A set mean nearest-neighbour distance sought among crystals that contain chlorine

Aim of this series: pick out, from 15 crystals that contain chlorine, a crystal with a mean nearest-neighbour distance of 3.4664 Å within 0.0400 Å, calculating one candidate at a time with r2SCAN in VASP 6.6.1.

Known beforehand, the mean atomic mass of each candidate is listed below.

\begin{tabular}{lr}
\hline
candidate & mean atomic mass (u) \\
\hline
Ba2PCl (R-3m) & 85.3 \\
K3SbCl6 (Fm-3m) & 45.2 \\
CsLuBr2Cl2 (R3m) & 89.8 \\
NaAgCl2 (P4/nmm) & 50.4 \\
NaSr2SiCl (P4mm) & 52.4 \\
VPb2Se2ClO8 (P2\_1) & 56.2 \\
CsAg2IBrCl (Pmmn) & 98.5 \\
GeClF (P4/nmm) & 42.4 \\
Rb2ScTlCl6 (P4/mmm) & 63.3 \\
Cs6S2ICl (P-6m2) & 102.4 \\
Cs6IClO2 (P-6m2) & 99.2 \\
TiClF3 (cubic perovskite) & 28.1 \\
Y4AsClO4 (P2/m) & 53.0 \\
Cs2GeCl6 (Fm-3m) & 61.2 \\
NaLiSn4Cl10 (I422) & 53.7 \\
\hline
\end{tabular}

Previous results for crystals that contain chlorine had shown that the mean nearest-neighbour distance was mostly larger where the mean atomic mass was higher. This was used to pick candidates.

Run 1 was on TiClF3. The mean nearest-neighbour distance came to 2.1485 Å.

Since the value was too low, the next candidate needed a higher mean atomic mass. Cs6S2ICl, at 102.4 u, was run and gave 3.4400 Å.

Its result lay within the tolerance, so this was the crystal looked for. The search ended after two runs.